### Dependence of the lattice parameter a of PH2SeC8F3 (P-1) on the pressure

At what pressure does the lattice parameter a of PH2SeC8F3 (P-1) come to 3.66 Å, within 0.02 Å? To find out, calculations were run with rVV10 in the unnamed code. Calculations are available only at the settings 0, 1.5, 3 and 6 GPa.

The search begins at 0 GPa, where the result is 3.90 Å.
The value so far is too high. Since pressure usually shortens the lattice parameters, the next run used 1.5 GPa, which gave 3.74 Å.
The last run came closer but fell short, so the setting is moved further, to 6 GPa. This gives 3.51 Å.
From the last two runs, a linear estimate puts the target at roughly 3.1 GPa. At 3 GPa, the nearest setting available, the result is 3.65 Å.
This is close enough to the target of 3.66 Å, and the search stops.